Screening crystals that contain antimony for a chosen maximum zone-centre phonon frequency without LO shift

Which of 10 crystals that contain antimony has a maximum zone-centre phonon frequency without LO shift of 578.5 cm⁻¹, within 20.0 cm⁻¹? I calculated the maximum zone-centre phonon frequency without LO shift with PET-OMat-S in UPET, one candidate at a time. Below, each candidate is listed with its known mean atomic mass.

| candidate | mean atomic mass (u) |
|---|---|
| AlSbPN (P3m1) | 48.43 |
| VMnSbAs (P3m1) | 75.64 |
| B3SbP2 (P3m1) | 36.02 |
| AlGaSbP3 (P3m1) | 51.90 |
| ScZnSb (half-Heusler) | 77.37 |
| AlGa2Sb2P (Imm2) | 73.49 |
| Cd3Pt3SnSb (Pm) | 145.37 |
| In6SbAs5 (P3m1) | 98.77 |
| TaSbSe5 (I4mm) | 99.65 |
| Co2SbAsS2 (P2_1) | 63.11 |

For crystals that contain antimony, earlier results indicate that a higher mean atomic mass mostly goes with a smaller value of maximum zone-centre phonon frequency without LO shift, and I chose the candidates with this in mind.

1. A first run for In6SbAs5 gives 207.2 cm⁻¹.
2. Too low, so I looked for a lower mean atomic mass and took B3SbP2 (36.02 u). The result is 775.5 cm⁻¹.
3. A straight line through the last two results puts the target at a mean atomic mass of about 57.77 u. Of the remaining candidates, Co2SbAsS2 comes nearest, at 63.11 u. It gives 364.7 cm⁻¹.
4. A straight line through the last two results puts the target at a mean atomic mass of about 49.01 u. Of the remaining candidates, AlSbPN comes closest (48.43 u), and it gives 568.1 cm⁻¹.

This is the crystal sought, with a value that matches 578.5 cm⁻¹ within the tolerance.